At which thickness of a film with (100) faces the density of states near the Fermi level of Zr3Ga2 (P4/mbm) comes to 1.30 states/eV per atom, within 0.02 states/eV per atom, is settled here by calculations with r2SCAN in GPAW 26.7.0. Relaxed structures were taken from a prior step with PBEsol. Only the settings 3.6, 7.3, 10.9 and 14.5 Å were available for the runs.

First, 10.9 Å is tried, giving 1.17 states/eV per atom.

One run does not reveal in which direction a higher value lies, so a second run is made at 14.5 Å. The result is 1.11 states/eV per atom.

With the last step in the wrong direction, 3.6 Å on the other side comes next, giving 1.43 states/eV per atom.

Between 3.6 Å and 10.9 Å the target must be reached, so a run is made at 7.3 Å, giving 1.31 states/eV per atom.

This is within the tolerance, so the search ends here.

For reference, every run discussed in this section is collected in the following table in chronological order.

```
thickness (Å)	DOS within 0.2 eV of the Fermi level (states/eV per atom)
10.9	1.17
14.5	1.11
3.6	1.43
7.3	1.31
```